# Screening of films with (11-20) faces that contain selenium by band gap

Calculations with LDA in SIESTA were made, one candidate at a time, to find which of 10 films with (11-20) faces that contain selenium had a band gap of 2.693 eV within 0.080 eV. Values of the mean nearest-neighbour distance from earlier calculations are given below for all candidates.

```
candidate        crystal structure                    film  mean nearest-neighbour distance (Å)
GeSnTeSe(11-20)                R3m                   4.2 Å                               2.6792
Pb2TeSe(11-20)                R-3m                   4.4 Å                               2.8810
MgPbTeSe(11-20)                R3m                   6.4 Å                               2.7441
CdHgSeS(11-20)                P3m1                   8.5 Å                               2.5067
ZnHgTeSe(11-20)               P3m1                   4.3 Å                               2.4901
Sc2SeC(11-20)                  R3m                   5.6 Å                               2.1835
Cd2TeSe(11-20)                P3m1                   6.7 Å                               2.6353
MgZnSeS(11-20)                P3m1                   8.1 Å                               2.3597
CaPbTeSe(11-20)                  –  9 Å, Se at the surface                               2.9238
ZnSe(11-20)               wurtzite                   4.0 Å                               2.3738
```

Among films with (11-20) faces that contain selenium, earlier results had shown that the band gap was mostly smaller where the mean nearest-neighbour distance was larger. The candidates were picked with this in mind.

The first candidate was Cd2TeSe(11-20), with a band gap of 1.815 eV. This was too low, so a crystal with a smaller mean nearest-neighbour distance came next: ZnSe(11-20), whose mean nearest-neighbour distance was 2.3738 Å. It gave 3.129 eV. A straight line through the last two results put the target at a mean nearest-neighbour distance of about 2.4606 Å. Of the candidates left, ZnHgTeSe(11-20) came nearest, at 2.4901 Å, and gave 2.452 eV. Search stopped after three runs. The results and the guiding rule placed the mean nearest-neighbour distance of the wanted crystal between 2.3738 Å and 2.4901 Å. No candidate left untried had a mean nearest-neighbour distance in that interval. Closest result: ZnHgTeSe(11-20), with 2.452 eV.